We search among 12 crystals of space group I-4m2 for one with a band gap of 3.017 eV. A difference of 0.100 eV is allowed. Each candidate is calculated in turn with MS2 in VASP. Before these calculations, all structures had been relaxed with PBEsol. We start from the mean atomic mass, which is known for all candidates:

```
candidate,mean atomic mass (u)
FeCoNi2,58
HfTiSi2O8,34
CoNi2Cu,60
BaCu4PbO4,66
ZnCd2SeS2,72
BaNbMnBi2,141
GaIn2Sb3,111
ZrHfSi2O8,38
LaEuVPO8,42
KLiZnS2,35
HfSi2GeO8,36
AlIn2Sb3,104
```

Earlier results hold a useful hint for crystals of space group I-4m2. Those with a higher mean atomic mass tend to have a smaller band gap. So the mean atomic mass guides the search. We begin with AlIn2Sb3 and obtain 0.612 eV. The result is too low. A crystal with a lower mean atomic mass should help. We choose FeCoNi2, at 58 u, and get 0.000 eV. Against the rule of thumb, FeCoNi2 takes us away from the target. The mean atomic mass is not the only factor. The search continues. Being too low, the value points to a lower mean atomic mass. Accordingly, HfTiSi2O8 (34 u) is calculated next, giving 3.029 eV. It is within the tolerance, so the search ends with this crystal.